## Screening crystals of four elements by bulk modulus

The question: which of 10 crystals of four elements has a bulk modulus of 286 GPa, within 9 GPa? The bulk modulus is calculated with PET-OMAD-S in UPET, one candidate at a time.

The mean nearest-neighbour distance of every candidate is known from earlier calculations. Here they are.

| candidate | mean nearest-neighbour distance (Å) |
|---|---|
| ZrNbCN (P4mm) | 2.21 |
| SnPb3Te2Se2 (C2/m) | 3.06 |
| Hf2TiNb2N5 (I4mm) | 2.16 |
| Na2CdSnTe4 (I-42m) | 2.96 |
| TiNbCN (P3m1) | 2.19 |
| AlInB4Sb6 (Cm) | 2.35 |
| Li2TaAsO6 (P4/m) | 1.96 |
| TiWCN (R3m) | 2.11 |
| Ga2CuPS2 (I-4m2) | 2.30 |
| AlGaInSb3 (Imm2) | 2.69 |

The trend holds within crystals of four elements. Earlier results link a larger mean nearest-neighbour distance to a lower bulk modulus in most cases. So the mean nearest-neighbour distance guides the choice.

The search begins with ZrNbCN, which gives 248 GPa. Too low. The next choice is TiWCN, whose mean nearest-neighbour distance is smaller, at 2.11 Å. Its result is 292 GPa. This crystal is the one sought. The search took two runs.